To find a crystal among 8 crystals of four elements with a minimum direct gap of 3.79 eV (within 0.10 eV), candidates were calculated one after another at the PBEsol level using Quantum ESPRESSO 7.5. Earlier calculations provide the volume per atom for every candidate, as summarized below.

```
candidate,structure,volume per atom (Å³)
Na2LiScF6,Fm-3m,12.31
MgCdGe2P4,I-4,22.00
Mg5PbSe3S3,Cm,25.83
MgSc4ZnSe8,F-43m,23.73
YSc2InN4,R-3m,12.26
BaCaZr2O6,Imm2,13.78
GaAgSeS,I2_12_12_1,22.51
Al5GaAs2P4,Cm,21.17
```

The choice among the candidates is guided by earlier results for crystals of four elements, in which a larger volume per atom mostly came with a smaller minimum direct gap.

A first calculation for MgCdGe2P4 gives 1.33 eV. With the result below the target, we turned to BaCaZr2O6, whose volume per atom of 13.78 Å³ is smaller, and found 3.73 eV. With this result, the search has found the crystal it was looking for, after two runs.